The question for BaTiFe2O6 (R3) is at which strain along [0001] under uniaxial stress its density reaches 5.62 g/cm³, within 0.01 g/cm³. We answer it with PBEsol calculations in VASP. The settings available for runs are -1, 0, +1 and +2 %, and only those.

We start at 0 % and get 5.68 g/cm³. So far the result is too high. We know that stretching a crystal usually lowers its density, so that points to +1 % as the next setting. It gives 5.65 g/cm³. The straight line through the two most recent runs hits the target around +2.0 %. At +2 %, the nearest available setting, we get 5.62 g/cm³. That result is within the tolerance, which wraps up the search after three runs.